# Screening crystals of space group C2 for a given static permittivity

Candidates: 12 crystals of space group C2. Wanted: a static permittivity of 13.69, allowing 0.20. Each is calculated in turn with r2SCAN in the unnamed plane-wave code. The candidates and their band gaps, known from earlier runs:

```json
[
  {"candidate": "Li2Al2SeS3", "band gap (eV)": 3.842},
  {"candidate": "Ge3SnO8", "band gap (eV)": 3.518},
  {"candidate": "Al2Ag2SeS3", "band gap (eV)": 2.306},
  {"candidate": "Mg3ZnTe2Se2", "band gap (eV)": 2.638},
  {"candidate": "Mg3ZnSe2S2", "band gap (eV)": 3.235},
  {"candidate": "Y2ScCuAg2O6", "band gap (eV)": 2.558},
  {"candidate": "Li2Ga2SeS3", "band gap (eV)": 3.351},
  {"candidate": "Li2In2SeS3", "band gap (eV)": 2.499},
  {"candidate": "Mg2Ge2AsP3", "band gap (eV)": 1.662},
  {"candidate": "CaMg5N4", "band gap (eV)": 1.638},
  {"candidate": "Al2Ga3InP6", "band gap (eV)": 1.875},
  {"candidate": "MgZn3Te2Se2", "band gap (eV)": 1.986}
]
```

For crystals of space group C2, a larger band gap has mostly gone with a lower static permittivity in earlier results. This guides the choice here.

1. Run 1: Li2In2SeS3, with a static permittivity of 7.82.
2. That is below the target. Moved to a smaller band gap with CaMg5N4, at 1.638 eV. Result: 13.82.

This crystal meets the target of 13.69. Search ended after two runs.